### Searching crystals of space group Pmm2 for a wanted band gap

We look for a band gap of 2.966 eV, within 0.100 eV, among 13 crystals of space group Pmm2, calculating one candidate at a time with PBE in CP2K 2026.2.

Earlier calculations give the formation energy of each candidate:

| candidate | formation energy (eV/atom) |
|---|---|
| Si3SnO8 | −2.1270 |
| NbCrSiC | −0.0048 |
| TaAgIrMo | 0.0710 |
| NbAgIrMo | 0.0692 |
| Hf3TiSe8 | −1.1862 |
| Si3GeO8 | −2.2620 |
| Hf3TiO8 | −3.3922 |
| ZrTiGe2O6 | −2.2126 |
| CaGeCS | −0.0814 |
| Ba2SrZr3O9 | −3.2843 |
| TiVCo2 | −0.1931 |
| TaNb3As2P2 | −0.8234 |
| ZrHfNb2N4 | −1.4906 |

For crystals of space group Pmm2, earlier results suggest that the band gap is mostly smaller when the formation energy is higher. We let this guide the search. Starting with NbAgIrMo, we get a band gap of 0.000 eV. Too low. We pick a crystal with a lower formation energy, Si3GeO8 (−2.2620 eV/atom), and get 3.393 eV. A straight line through the last two results puts the target at a formation energy of about −1.9686 eV/atom. Of the crystals left, Si3SnO8 (−2.1270 eV/atom) comes nearest, and it gives 2.936 eV. So this is the crystal we wanted, found after three runs.